La (hcp): locating a target Fermi velocity as a function of biaxial strain in the (0001) plane

The biaxial strain in the (0001) plane required for the Fermi velocity of La (hcp) to reach 3.810 ×10⁵ m/s, within a tolerance of 0.010 ×10⁵ m/s, is located by a series of revPBE+D3(BJ) runs in CP2K. Calculations were restricted to -1.6, -0.8, 0, +0.8 and +1.6 %.

An initial run at +1.6 % yields 3.754 ×10⁵ m/s. The value from the first run at an extreme setting was found to be too low, which left settings on one side only. +0.8 % was taken next and gave 3.809 ×10⁵ m/s. The result falls within the tolerance, and the search was terminated at this point.